**Finding a match in effective electron mass among crystals of space group Cm**

I wanted one of 8 crystals of space group Cm with an effective electron mass of 0.195 mₑ, within 0.004 mₑ. The candidates were calculated one by one with PBE+D3(BJ) in CP2K. Here is the band gap for each candidate, taken from earlier calculations:

```
candidate	band gap (eV)
MgZn2CdO4	0.720
MgZn2CdSe4	1.186
In3TeSeS	0.357
MgZn2CdS4	1.919
Al2Ga3InN6	1.830
Ge2SeS3	1.185
MgZn2CdTe4	1.096
GaIn5Se6	0.318
```

Among crystals of space group Cm, the earlier data show band gap and effective electron mass mostly rising together: a larger band gap usually means a larger effective electron mass. The choice of candidates follows that.

Starting with MgZn2CdO4, the calculated effective electron mass is 0.157 mₑ. That's below the target. Next is MgZn2CdTe4, whose band gap is larger at 1.096 eV, and it gives 0.088 mₑ. MgZn2CdTe4 went in the opposite direction to what the band gap suggested, so the band gap is only a rough guide. Since the result is below the target, I picked a crystal with a larger band gap, MgZn2CdSe4 with 1.186 eV, and got 0.106 mₑ. Too low means going to a larger band gap. For Al2Ga3InN6 (band gap 1.830 eV) the result is 0.195 mₑ. It's within the tolerance, so this is the one. Total: four runs.